Matching a wanted maximum zone-centre phonon frequency without LO shift within crystals that contain rubidium

To find which of 15 crystals that contain rubidium reaches a maximum zone-centre phonon frequency without LO shift of 447.85 cm⁻¹ within 100.00 cm⁻¹, the candidates are calculated in turn with SevenNet-l3i5+D3(BJ) in SevenNet 0.13.0. The candidates are listed below together with their mean atomic mass, which does not need to be calculated.

| candidate | structure | mean atomic mass (u) |
|---|---|---|
| Rb3W2Cl9 | P6_3/mmc | 67.37 |
| Rb2PtSi2 | P-3m1 | 84.44 |
| RbN3 | R-3m | 31.87 |
| RbLiBrF | R3m | 47.83 |
| Rb2CaH2Cl2 | P4/mmm | 40.56 |
| Rb3Cr2Cl9 | P6_3/mmc | 48.53 |
| RbTlO | P4/nmm | 101.95 |
| RbLiTaNbO6 | R3m | 46.23 |
| RbNaTa2O6 | P4/mmm | 56.64 |
| RbGaH8N4 | P4/n | 15.66 |
| RbNaHI | P4mm | 59.09 |
| RbInH8N4 | P4/n | 18.88 |
| RbLiBrCl | R3m | 51.94 |
| RbN3 | P4/mmm | 31.87 |
| RbLiIBr | R3m | 74.80 |

For crystals that contain rubidium, earlier results indicate that the maximum zone-centre phonon frequency without LO shift is mostly lower where the mean atomic mass is higher. The search uses this to decide which candidate to try.

The search begins with RbLiBrCl, which gives 275.16 cm⁻¹. The result is below the target. The search therefore moves to a crystal with a lower mean atomic mass, Rb3Cr2Cl9 (48.53 u), which gives 385.73 cm⁻¹. With this result inside the tolerance, the crystal is identified, and the workflow stops after two runs.